The goal is a substitution energy of 8.6 eV, within 0.2 eV, and the candidates are 10 carbon-doped crystals that contain oxygen. Calculations with r2SCAN in the unnamed plane-wave code are done for one candidate at a time.

For each candidate, the change in volume per atom has been calculated before. These values are collected in the table below.

| candidate | crystal structure | defect | change in volume (%) |
|---|---|---|---|
| ZnAlNO | Pca2_1 | C-doped, cell of 32 atoms | 1.09 |
| MgCu2O3 | Pmmn | C-doped, cell of 48 atoms | 0.17 |
| ZrSiO4 | I4_1/amd | C-doped, cell of 36 atoms | 1.31 |
| Zr4O | R-3 | C-doped, cell of 30 atoms | 0.81 |
| PbO2 | P4_2/mnm | C-doped, cell of 24 atoms | 2.39 |
| SrTiO3 | cubic perovskite | C-doped, cell of 40 atoms | 1.37 |
| CsOs2O6 | Fd-3m | C-doped, cell of 36 atoms | 0.82 |
| SiO2 | P4_2/mnm | C-doped, cell of 48 atoms | 1.38 |
| RuO2 | P4_2/mnm | C-doped, cell of 24 atoms | 1.14 |
| NbO | Pm-3m | C-doped, cell of 24 atoms | 0.74 |

Among carbon-doped crystals that contain oxygen, a larger change in volume per atom has mostly gone together with a higher substitution energy in earlier results, and the search uses this to choose the next candidate. The first candidate is C-doped MgCu2O3, and its substitution energy comes out at 6.2 eV. This is too low, so the next candidate has a larger change in volume per atom: C-doped Zr4O, whose change in volume per atom is 0.81 %. It gives 4.0 eV. Contrary to the rule of thumb, C-doped Zr4O moved the result further from the target. This shows that the change in volume per atom is not all that matters. We continue. Since the value is too low, the next choice is C-doped SiO2, with a larger change in volume per atom of 1.38 %. The result is 9.1 eV. From the last two results, a straight line reaches the target at a change in volume per atom of roughly 1.32 %. The remaining candidate closest to this is C-doped ZrSiO4, at 1.31 %, and it gives 8.8 eV. That value is close enough to 8.6 eV, so this crystal is the one sought, found after four runs.